### Matching a wanted maximum zone-centre phonon frequency without LO shift within crystals of space group I4mm

The question here is which of 12 crystals of space group I4mm has a maximum zone-centre phonon frequency without LO shift of 634 cm⁻¹, within 20 cm⁻¹. We calculate the maximum zone-centre phonon frequency without LO shift for one candidate at a time, using CHGNet 0.3.0 in the chgnet package. Earlier calculations provide the mean nearest-neighbour distance of every candidate, as summarized in the following table.

```
candidate  mean nearest-neighbour distance (Å)
ZrMoO5                                   1.887
Ca3HfMoO7                                2.117
VWO5                                     1.856
LaScZnO4                                 1.986
WSnO5                                    1.887
TaSbO5                                   1.917
SrVInO4                                  2.069
WGeO5                                    1.829
ZrWO5                                    1.896
Sr3HfSnO7                                2.190
WSiO5                                    1.731
HfMoPb3O7                                2.169
```

In crystals of space group I4mm, as earlier results show, the maximum zone-centre phonon frequency without LO shift mostly decreases as the mean nearest-neighbour distance becomes larger. This served as our guide in the search. The first candidate is WSiO5, and its maximum zone-centre phonon frequency without LO shift comes out as 1198 cm⁻¹. Since the value is too high, the next choice is Ca3HfMoO7, with a larger mean nearest-neighbour distance of 2.117 Å. Its result is 725 cm⁻¹. Too high, so we move to a larger mean nearest-neighbour distance. The candidate HfMoPb3O7 has 2.169 Å and gives 561 cm⁻¹. It is worth recording how this search ended. The runs completed so far, read alongside the search rule, indicate that the crystal we are looking for should have a mean nearest-neighbour distance between 2.117 Å and 2.169 Å. None of the remaining candidates lies in that window, so the search closes without a result. Of the crystals computed, HfMoPb3O7 came closest, with 561 cm⁻¹.